The question addressed here is which strain along [010] under uniaxial stress gives SiGeN2O (P2_1) a uniaxial stress of 5.213 GPa, to within 0.500 GPa. Runs are carried out with PBEsol in GPAW. Runs may be carried out at -2, -1, +1 and +2 %, and at no other settings.

At -2 %, the starting point, the result is -5.067 GPa.

It is known that more stretching needs more tensile stress. With the present value too low, the search therefore moves to -1 %, which returns -2.561 GPa.

Fitting a straight line to the last two results puts the target at roughly +2.1 %. The closest setting that can be used is +2 %, and it gives 5.122 GPa.

The result is within tolerance, which concludes the search.